At which pressure does the mean nearest-neighbour distance of Ni (fcc) come to 2.429 Å? The answer is found by calculations with r2SCAN in VASP 6.6.1. A deviation of up to 0.004 Å is accepted. Runs are possible only at the following settings: 0, 3, 6 and 12 GPa.

At 0 GPa, the first run gives 2.461 Å.

The value so far is too high. Since pressure usually brings the atoms closer together, the next setting is taken from the side this points to. That setting is 6 GPa. It gives 2.439 Å.

The last step went in the right direction but not far enough. The next run goes further, to 12 GPa. It gives 2.420 Å.

The target of 2.429 Å lies between the results for 6 GPa and 12 GPa. These two settings are neighbours in the available range. Neither result is within the tolerance. The closest is 12 GPa, with 2.420 Å. A straight line between the two results reaches the target at about 9.2 GPa.